The mean nearest-neighbour distance of CoCu (WC type) depends on the thickness of a film with (11-20) faces. Using SevenNet-l3i5 in SevenNet, we search for the setting that brings it to 2.3960 Å, within 0.0020 Å. Calculations can be carried out only at the following settings: 4.9, 6.1, 7.4 and 8.6 Å.

The run at 6.1 Å serves as a starting point and gives 2.3743 Å. The value is below the target, and one run alone does not indicate the direction of change. A second run at 7.4 Å gives 2.3748 Å. The direction is correct, yet the step was too small. We proceed to 8.6 Å and obtain 2.3949 Å. This result lies within the tolerance of the target, and the search ends here.